The question is which of 11 crystals of three elements reaches a Young's modulus of 243.8 GPa, give or take 8.0 GPa. Each candidate gets its own MACE-MPA-0 calculation in MACE 0.3.16.

Here is the mean nearest-neighbour distance of each candidate, from earlier calculations:

| candidate | structure | mean nearest-neighbour distance (Å) |
|---|---|---|
| CrBeN2 | P6_3/mmc | 1.92 |
| TaVCo6 | Cmmm | 2.49 |
| MgBe3O4 | I-42m | 1.71 |
| TiAlCo4 | F-43m | 2.47 |
| FeCo2Pt2 | I4/mmm | 2.53 |
| CoNiCu2 | Pmm2 | 2.49 |
| GaIn4As5 | R3m | 2.63 |
| TiSi5N8 | I-4 | 1.76 |
| Fe4Si3Ge | R3 | 2.29 |
| Lu2PN | P4/mmm | 2.59 |
| NiReBi | half-Heusler | 2.62 |

Looking at earlier results for crystals of three elements, we see that a larger mean nearest-neighbour distance usually comes with a lower Young's modulus. That tells us where to look.

We start with Lu2PN, and its Young's modulus comes out at 220.6 GPa.

This is too low. A crystal with a smaller mean nearest-neighbour distance is next. This is TaVCo6, with a mean nearest-neighbour distance of 2.49 Å. It gives 250.1 GPa.

This crystal fits, and the search ends after two runs.